# A target formation energy among crystals of space group I4/m

A formation energy of -3.05 eV/atom, within 0.07 eV/atom, is the target for a search among 13 crystals of space group I4/m. Each candidate is calculated in turn with SevenNet-0 in SevenNet 0.13.0. For every candidate, the mean atomic mass is available in advance, as listed here.

| candidate | mean atomic mass (u) |
|---|---|
| Mg2ZrHfO6 | 41 |
| ZrHfPb2O6 | 78 |
| Zr4HfO10 | 47 |
| HfTiCd2O6 | 55 |
| Sr2TaGaO6 | 52 |
| HfTiPb2O6 | 74 |
| Ni4W | 84 |
| Ca2ZrHfO6 | 45 |
| TiO2 | 27 |
| Sr2ZrHfO6 | 54 |
| Sr2CuTeO6 | 46 |
| Sr2HfTiO6 | 50 |
| TiRuPb2O6 | 66 |

The choice is guided by earlier results for crystals of space group I4/m, in which a higher mean atomic mass mostly came with a higher formation energy. The search starts with Sr2CuTeO6, which gives -1.84 eV/atom. A lower mean atomic mass is sought because the last value is too high. The candidate Mg2ZrHfO6 (41 u) is taken and gives -2.80 eV/atom. With the result too high, TiO2 is calculated next, as its mean atomic mass of 27 u is lower. The value obtained is -3.07 eV/atom. The target of -3.05 eV/atom is met, so this is the crystal that was looked for.